# Determination of the biaxial strain in the (100) plane that yields a prescribed density in TaMo2CN2 (Cm)

A sequence of runs with PET-OMat-S in UPET is carried out to identify the biaxial strain in the (100) plane at which the density of TaMo2CN2 (Cm) equals 11.103 g/cm³ within 0.020 g/cm³. The settings considered here are restricted to -1.6, -0.8, 0, +0.8 and +1.6 %.

The first run, at +1.6 %, yields 10.607 g/cm³. It is known that stretching a crystal usually lowers its density. With the current value too low, the calculation was therefore repeated at +0.8 %, which yielded 10.728 g/cm³. A straight line through the last two runs reaches the target at about −1.68 %. The nearest available setting, −1.6 %, gives 11.094 g/cm³. This lies within the tolerance, and the search was concluded after three runs.